Candidates for a given band gap from crystals that contain magnesium

This search covers 11 crystals that contain magnesium. The target is a band gap of 7.85 eV, within 0.20 eV. PBE0 calculations in the unnamed code are run for one candidate at a time. The geometries used here come from an earlier relaxation with r2SCAN. The table below lists the mean atomic mass of each candidate, which is already known.

| candidate | structure | mean atomic mass (u) |
|---|---|---|
| MgZn2Se2S | P3m1 | 58 |
| MgBe3O4 | I-42m | 14 |
| Mg2SnO4 | Imma | 33 |
| CaMgSi2O6 | C2/c | 22 |
| MgPbS2 | I4/mcm | 74 |
| Mg3AlGaO6 | R3m | 24 |
| MgZnO2 | R-3m | 30 |
| Li2MgZrO4 | I-4m2 | 24 |
| Mg4ZnCdO6 | Pm | 31 |
| MgZnO2 | C2/m | 30 |
| MgCdHg3S5 | Imm2 | 90 |

Earlier results indicate a rule for crystals that contain magnesium. Those with a higher mean atomic mass mostly show a smaller band gap. The search relies on this rule.

We start with Mg3AlGaO6. The calculation gives 5.55 eV. The value is below the target. The next candidate needs a lower mean atomic mass. MgBe3O4 has 14 u and gives 8.46 eV. A straight line through the last two results puts the target at a mean atomic mass of about 16 u. Of the crystals left, CaMgSi2O6 comes nearest with 22 u, and it gives 7.76 eV. This matches the target of 7.85 eV within the tolerance. It is the crystal that was sought.